For SnPb4SeS4 (R3m), the mean nearest-neighbour distance is to be brought to 2.92 Å, within 0.01 Å, by choice of biaxial strain in the (11-20) plane. Each run is a calculation with SevenNet-l3i5 in SevenNet. The calculations are restricted to the settings -2.4, -1.6, -0.8 and 0 %.

A first calculation at -1.6 % returns 2.94 Å. The last result is too high, and stretching a crystal usually moves its atoms apart. Accordingly, -2.4 % is tried next. It yields 2.92 Å. The tolerance is met, so no further run is needed.